The mean nearest-neighbour distance of SiGe3Sn2N8 (Cm) was calculated with UPET at the PET-OMAD-S level for several values of the strain along [001] under uniaxial stress, until a value of 1.9417 Å was reached within 0.0009 Å. The search is limited to the values -2.4, -1.2, 0, +1.2 and +2.4 %, at which calculations can be performed.

The first calculation, performed at 0 %, yielded 1.9471 Å. The value obtained so far was too high. Since stretching a crystal usually moves its atoms apart, the search moved to -2.4 %, which gave 1.9356 Å. A linear estimate from the previous two runs suggests -1.1 %. Accordingly, -1.2 % was chosen as the nearest available setting, yielding 1.9415 Å. With this value, the target is reproduced within the tolerance, and the search was terminated.